## Adjustment of pressure to set the mean nearest-neighbour distance of PbSe (rock salt)

This section determines, by PBEsol calculations in Quantum ESPRESSO 7.5, the pressure that brings the mean nearest-neighbour distance of PbSe (rock salt) to 3.022 Å within 0.001 Å. Only the settings 0, 0.5, 1 and 1.5 GPa can be computed.

A first calculation at 0 GPa returns 3.048 Å. The setting 1 GPa is chosen next, since the value so far is too high and pressure usually brings the atoms closer together. The calculation at 1 GPa gives 3.030 Å. A straight line through the last two runs reaches the target at about 1.44 GPa. The nearest available setting is 1.5 GPa, which gives 3.022 Å. The result lies within the tolerance, so the search ends here.

The runs are summarized in the following table, in chronological order.

| pressure (GPa) | mean nearest-neighbour distance (Å) |
|---|---|
| 0 | 3.048 |
| 1 | 3.030 |
| 1.5 | 3.022 |